This entry seeks, among 13 crystals of space group P-43m that contain tin, one with a density of 8.4 g/cm³, within 0.3 g/cm³. The density is calculated for one candidate at a time with PET-OMAD-S in UPET 0.3.1. Each candidate's mean atomic mass, known beforehand, is given in the following table.

```
candidate    mean atomic mass (u)
ZrSn3C4                      61.9
Mg4Cu4Sn3Sb                  69.1
Si7Sn                        39.4
SiSn7                       107.4
Cs4SnS4                      86.5
Sn3C5                        52.0
LuSc3Au4Sn4                 131.0
HfSn3C4                      72.8
HfTi3Ni4Sn4                  86.0
Hf4Ni4Ge3Sn                 107.1
Si4GeSn3                     67.6
Si3Sn5                       84.7
Hf4Ni4GeSn3                 114.8
```

In earlier results for crystals of space group P-43m that contain tin, crystals whose mean atomic mass is higher mostly had a higher density. The search follows this rule within the family.

A first calculation, for Mg4Cu4Sn3Sb, yields 5.9 g/cm³.

With the result too low, HfTi3Ni4Sn4 is chosen for its higher mean atomic mass of 86.0 u. It returns 8.3 g/cm³.

The search ends here, since this crystal meets the target of 8.4 g/cm³.